Screening of crystals of space group Cm that contain germanium by mean nearest-neighbour distance

Target: mean nearest-neighbour distance of 2.55 Å, within 0.03 Å, among 11 crystals of space group Cm that contain germanium. Method MACE-MPA-0, program MACE, one candidate per run. The candidates are listed with their known mean atomic masses:

| candidate | mean atomic mass (u) |
|---|---|
| CaSiGe2S5 | 41.5 |
| Nb3Si4Ge2C5 | 42.6 |
| GeSnS2 | 63.9 |
| TaSiGe | 93.9 |
| Ge3Sn5 | 101.4 |
| ZrSi4Ge2SnO16 | 30.1 |
| GeSnSb2Se5 | 92.2 |
| Si4Ge4SnPb3 | 95.3 |
| Si5GeSn2C2 | 47.4 |
| Ge2Sb2S5 | 61.0 |
| Ge2B12C | 19.1 |

Previous results show that, for crystals of space group Cm that contain germanium, the mean atomic masses and mean nearest-neighbour distances mostly rise together: a higher mean atomic mass goes with a larger mean nearest-neighbour distance. The choice was made accordingly.

The first candidate is Nb3Si4Ge2C5. Its mean nearest-neighbour distance comes out as 1.98 Å. To raise the value, GeSnSb2Se5 is calculated (mean atomic mass 92.2 u, higher): 2.70 Å. This is too high, so a crystal with a lower mean atomic mass is taken next: GeSnS2, with 63.9 u. It gives 2.62 Å. The value exceeds the target. A lower mean atomic mass is chosen, that of Ge2Sb2S5 (61.0 u), giving 2.49 Å. End of search, target 2.55 Å. The mean atomic mass of the wanted crystal is placed between 61.0 u and 63.9 u by the results so far and by the guiding rule. None of the remaining candidates has a mean atomic mass in this interval. Of the crystals computed, Ge2Sb2S5 came closest, with 2.49 Å.